### Finding the biaxial strain in the (001) plane at which NiPdSi2 (P2_1/m) has a given density

Find the biaxial strain in the (001) plane for which the density of NiPdSi2 (P2_1/m) equals 6.92 g/cm³, within 0.01 g/cm³. The calculations use MACE-MPA-0 and run in MACE 0.3.16. The allowed settings are -1, 0, +1 and +2 %. We cannot run a calculation at any other setting.

The first run is at 0 %. It gives 6.86 g/cm³. We have a value that is too low. It is known that stretching a crystal usually lowers its density. This points to -1 % as the next setting. That run gives 6.92 g/cm³. That is within the tolerance, and no further run is needed.